A work function of 3.89 eV, within 0.05 eV, is sought among 9 films with (111) faces. The work function of each candidate is obtained separately from an r2SCAN calculation in VASP. Earlier calculations have already provided the mean nearest-neighbour distance of every candidate, summarised in the table that follows.

| candidate | crystal structure | film | mean nearest-neighbour distance (Å) |
|---|---|---|---|
| Rh(111) | fcc | 10.9 Å | 2.6613 |
| ThTl3(111) | Cu3Au type | 5.5 Å | 3.1189 |
| TiNi3(111) | Cu3Au type | 6.2 Å | 2.4866 |
| Ga2Au(111) | antifluorite | 10.5 Å | 2.6361 |
| LuGa3(111) | Cu3Au type | 9.6 Å | 2.8692 |
| Rb2SbCl6(111) | Fm-3m | 5.8 Å | 2.7175 |
| YGa3(111) | Cu3Au type | 12.2 Å | 2.8930 |
| Pd(111) | fcc | 13.4 Å | 2.7605 |
| Al(111) | fcc | 7.0 Å | 2.8147 |

Earlier results for films with (111) faces point to a tendency for the work function to be smaller when the mean nearest-neighbour distance is larger, and the search makes use of this.

The search opens with Ga2Au(111), for which the result is 4.39 eV. The value is too high, which points to a larger mean nearest-neighbour distance. The next choice, Pd(111) at 2.7605 Å, yields 5.22 eV. With Pd(111) the value went the wrong way, despite what the mean nearest-neighbour distance suggested, so more than the mean nearest-neighbour distance is at work here. Further candidates follow. To bring the result down, a crystal with a larger mean nearest-neighbour distance is needed, and ThTl3(111), with a mean nearest-neighbour distance of 3.1189 Å, gives 3.55 eV. Since the result lies below the target, the next candidate should have a smaller mean nearest-neighbour distance. The crystal YGa3(111), with 2.8930 Å, gives 3.90 eV. The result lies within the allowed deviation from the target, and this crystal ends the search.